Among 14 crystals that contain gallium, one with a band gap of 3.34 eV (tolerance 0.06 eV) is wanted. Candidates are calculated singly with PW91 in FLEUR MaX-R8.1. Before these calculations, all structures had been relaxed with PBE. The table below lists the known mean atomic mass for every candidate.

```
candidate   structure  mean atomic mass (u)
GaInP2           P3m1                    62
Al2GaInP4       P-4m2                    45
LuGa3      Cu3Au type                    96
CaGa5           F-43m                    65
YSc6GaN8         C2/m                    34
GaAuTe2          R-3m                   130
LiGa3      Cu3Au type                    54
LuYGaN3          Imm2                    63
CaGa2P2      P6_3/mmc                    48
Ga2SbAs           R3m                    84
Ga2MoO6      P4_2/mnm                    37
GaAl3N4         P-43m                    26
Sc5Ga2N7         R-3m                    33
GaS         NiAs type                    51
```

Among crystals that contain gallium, a higher mean atomic mass has mostly gone with a smaller band gap in earlier results. The search uses this to pick candidates.

1. First, LuYGaN3 is calculated, giving a band gap of 1.05 eV.
2. Too low. The next candidate, Sc5Ga2N7, has a lower mean atomic mass of 33 u and gives 0.64 eV.
3. This runs against the rule of thumb. The result for Sc5Ga2N7 lies further from the target, so the mean atomic mass does not tell the whole story. Since the value is too low, we choose GaAl3N4, whose mean atomic mass is lower at 26 u. The result is 3.32 eV.

With this result, the sought crystal is found and the search is complete.